Using r2SCAN in VASP, we look for the biaxial strain in the (0001) plane that brings the density of MgTe (wurtzite) to 3.705 g/cm³, within 0.004 g/cm³. Keep in mind that the settings are fixed in advance. Only -1, -0.5, 0, +0.5 and +1 % can be used.

We start at 0 %. This gives 3.740 g/cm³. At this point the value is too high. It is known that stretching a crystal usually lowers its density, so the search moves to +1 %. The result there is 3.696 g/cm³. One result at 0 % and one at +1 % enclose the target. The next step is +0.5 %, between them, with a result of 3.717 g/cm³. The target 3.705 g/cm³ lies between the results for +0.5 % and +1 %, which are neighbouring settings, but neither result is within the tolerance. The closest is +1 %, with 3.696 g/cm³. A straight line between the two results reaches the target at about +0.79 %.